## Finding a crystal with a target shear modulus among crystals that contain gallium

The question is which of 15 crystals that contain gallium has a shear modulus of 108.2 GPa, within 3.0 GPa. The shear modulus is calculated for one candidate at a time with PBE in VASP 6.6.1. For each candidate we already have the mean nearest-neighbour distance from earlier calculations:

```json
[
  {"candidate": "AlGa2N3", "structure": "P3m1", "mean nearest-neighbour distance (Å)": 1.94},
  {"candidate": "AlGaSbP", "structure": "I2_12_12_1", "mean nearest-neighbour distance (Å)": 2.49},
  {"candidate": "Ga3InSb2As2", "structure": "Amm2", "mean nearest-neighbour distance (Å)": 2.59},
  {"candidate": "GaAs", "structure": "Pa-3", "mean nearest-neighbour distance (Å)": 2.45},
  {"candidate": "Al2Ga3InN6", "structure": "P-4m2", "mean nearest-neighbour distance (Å)": 1.96},
  {"candidate": "Ga2TlP3", "structure": "I-4m2", "mean nearest-neighbour distance (Å)": 2.44},
  {"candidate": "GaInS3", "structure": "R32", "mean nearest-neighbour distance (Å)": 2.51},
  {"candidate": "LaLuGa2O6", "structure": "P4/mmm", "mean nearest-neighbour distance (Å)": 2.09},
  {"candidate": "GaInP2", "structure": "P3m1", "mean nearest-neighbour distance (Å)": 2.45},
  {"candidate": "Ga2PN", "structure": "Pmc2_1", "mean nearest-neighbour distance (Å)": 2.09},
  {"candidate": "Ga2In3Sb2As3", "structure": "R3m", "mean nearest-neighbour distance (Å)": 2.63},
  {"candidate": "Ga3BP4", "structure": "P-43m", "mean nearest-neighbour distance (Å)": 2.17},
  {"candidate": "ScGaN2", "structure": "P4/mmm", "mean nearest-neighbour distance (Å)": 2.21},
  {"candidate": "AlGa2Sb3", "structure": "Imm2", "mean nearest-neighbour distance (Å)": 2.69},
  {"candidate": "Al2GaSb2As", "structure": "Imm2", "mean nearest-neighbour distance (Å)": 2.56}
]
```

Earlier results for crystals that contain gallium suggest that a larger mean nearest-neighbour distance usually goes with a lower shear modulus, and we use that to guide the choice. I started with AlGa2Sb3, whose shear modulus comes out as 29.1 GPa. The value is below the target. A crystal with a smaller mean nearest-neighbour distance is needed, so I took LaLuGa2O6 (mean nearest-neighbour distance of 2.09 Å), and it gives 89.1 GPa. Since the result is too low, I moved to a crystal with a smaller mean nearest-neighbour distance, namely AlGa2N3 (1.94 Å), which gives 108.1 GPa. With 108.1 GPa, AlGa2N3 is within tolerance, and the search stops after three runs.